### Tuning the minimum direct gap of HfSn3Se6S2 (single layer) by biaxial strain in its plane

The minimum direct gap of HfSn3Se6S2 (single layer) should reach 0.230 eV within 0.004 eV. The biaxial strain in its plane is varied to find the point. Method: PBEsol, program: Quantum ESPRESSO 7.5. The choice is limited to -1.5, -0.75, 0, +0.75 and +1.5 %. Runs at other settings are not possible.

The first run is at 0 %. It gives 0.252 eV.

This is too high. One run does not show which way to go, so a second run is made at -0.75 %. It gives 0.233 eV. This is within the tolerance. The search ends here.